Screening crystals that contain aluminium for a chosen formation energy

This search covers 10 crystals that contain aluminium. The target is a formation energy of −0.56 eV/atom, within 0.02 eV/atom, and each candidate gets its own PBEsol run in VASP.

For each candidate, the mean nearest-neighbour distance is known from earlier calculations:

```
candidate,structure,mean nearest-neighbour distance (Å)
Zn2Al3In,Fmm2,2.6734
AlCu,Cmmm,2.5048
TiAlPt,P6_3/mmc,2.5879
AlGa2InAs4,P-42m,2.4854
Zn3Al2N4,C2/c,1.8671
TaAlCo5Ru,Pmm2,2.4879
Al2PN,R-3m,2.2190
Al2Ga3Sb5,Imm2,2.6523
AlFe3Ni3Sb,Amm2,2.4684
AlCuTe2,Pmn2_1,2.5495
```

For crystals that contain aluminium, those with a larger mean nearest-neighbour distance mostly have a higher formation energy. We use this to choose the next candidate. We calculate Zn2Al3In first and get 0.10 eV/atom. The value is above the target. We move to a smaller mean nearest-neighbour distance and try Zn3Al2N4 (1.8671 Å), which gives −0.57 eV/atom. This crystal is the one we were looking for.